## Adjusting the strain along [100] under uniaxial stress to reach a set volume per atom in BaZnSO (Cmcm)

The aim was to find the strain along [100] under uniaxial stress for which BaZnSO (Cmcm) has a volume per atom of 18.90 Å³, to a tolerance of 0.01 Å³. Calculations were carried out with PBEsol in Quantum ESPRESSO. Runs are available at -3, -2, -1 and 0 % and at no other settings.

At 0 %, the initial run gave a value of 18.97 Å³.

The next setting, −1 %, was selected on physical grounds: the value so far was too high, and stretching a crystal usually gives it more volume. This run gave 18.90 Å³. With this value inside the tolerance, the search was concluded.